The task is to find the share of Hg replaced by Zn at which the volume per atom of Hg3Te2S (P3m1) reaches 26.23 Å³, within 0.40 Å³. This is answered by calculations with PET-OMat-S in UPET 0.3.1. Only the settings 0, 11.1, 44.4, 77.8 and 100 % are available for the runs.

A first run is made at 44.4 %. It gives 30.15 Å³. The value is too high, and with only one run the direction is undetermined. The second run, at 100 %, gives 26.36 Å³. This lies within the tolerance of the target value, and no further runs are needed.